Finding the biaxial strain in its plane that gives NbWSe2S2 (single layer) a target film height

At what biaxial strain in its plane does NbWSe2S2 (single layer) reach a film height of 3.356 Å, within 0.004 Å? I worked it out with PBEsol calculations in GPAW 26.7.0. For this I'm restricted to runs at -0.75, 0, +0.75 and +1.5 %.

First I tried 0 %. That gives 3.380 Å. The value is above the target, and with a single point I can't tell the direction, so I tried -0.75 % next, which gives 3.410 Å.

A linear estimate from the last two runs gives roughly +0.60 %, so the next run was at +0.75 %, the closest I can do, with 3.354 Å. That falls inside the tolerance, and the search took three runs in total.